# A search over crystals of three elements for a chosen value of minimum direct gap

Among 16 crystals of three elements, we look for one with a minimum direct gap of 2.2 eV, within 0.1 eV. The minimum direct gap is calculated with r2SCAN in VASP for one candidate after another.

The formation energy of each candidate is known from earlier calculations and is listed below.

| candidate | formation energy (eV/atom) |
|---|---|
| Ag5Br4F (I4/mmm) | −0.6106 |
| SnSO3 (P2_1/m) | −1.2958 |
| HfSi3O8 (C2/m) | −3.0254 |
| HfNiO3 (R3c) | −2.7845 |
| Ti3Si5C8 (P-4) | −0.2288 |
| MgZn4O5 (C2/m) | −1.8549 |
| Mg3SeS2 (R3) | −1.5934 |
| InAlN2 (Cm) | −0.8239 |
| Ga7As5P2 (R3m) | −0.4684 |
| Ga3InAs4 (P-43m) | −0.4202 |
| Mg4HgTe5 (I-4) | −0.8781 |
| ZrTi2O6 (P-3m1) | −3.2925 |
| Zr3Sn3N8 (R3) | −0.7109 |
| AlGa4Sb5 (R3m) | −0.2308 |
| Zr3HfO8 (C2/m) | −3.7778 |
| KClO3 (P2_1/m) | −0.8323 |

To choose the next candidate, we use a trend seen in earlier results for crystals of three elements: where the formation energy is higher, the minimum direct gap is mostly smaller.

1. First we calculate Ag5Br4F and find 1.5 eV.
2. We fall short of the target, so the next candidate is SnSO3, with a lower formation energy of −1.2958 eV/atom. Its result is 3.3 eV.
3. By a straight-line estimate, we want a formation energy of about −0.8771 eV/atom. The remaining candidate closest to this is Mg4HgTe5, at −0.8781 eV/atom, and it gives 2.2 eV.

The search is finished, since this crystal comes close enough to 2.2 eV. It took three runs.